Here the goal is a density of 9.134 g/cm³ for HfTiPb2O6 (Amm2), within 0.020 g/cm³, and the setting to vary is pressure. All runs use MACE-MPA-0+D3(BJ) in MACE. Runs were only possible at 0, 1.5, 3 and 6 GPa, so the answer is limited to those points.

I began at 0 GPa and got 9.025 g/cm³.

The value so far is too low. Since pressure raises the density, the next setting to try is 1.5 GPa, which gave 9.136 g/cm³. With that, the target is met within tolerance and no further runs are needed.